Calculations with PET-OMAD-S, carried out in UPET, were used to determine the share of Re replaced by Fe at which the Debye temperature of TiRe (CsCl type) equals 364.9 K within 8.0 K. Calculations are available only at the following settings: 0, 25, 50, 75 and 100 %.

The search begins at 25 %, where the result is 349.7 K. Being too low, the result calls for a second run. With no direction known from one run, 0 % is chosen, giving 319.5 K. The direction of the last step was wrong, so 75 % is tried next, with a result of 445.3 K. The results at 25 % and 75 % bracket the target. A run at the intermediate setting 50 % gives 388.1 K. The closest result, 349.7 K, was obtained with 25 %, but it is not within the tolerance. Neither is the result of the neighbouring setting. The two settings, 25 % and 50 %, give values on either side of 364.9 K, and a linear estimate places the target at approximately 35 %.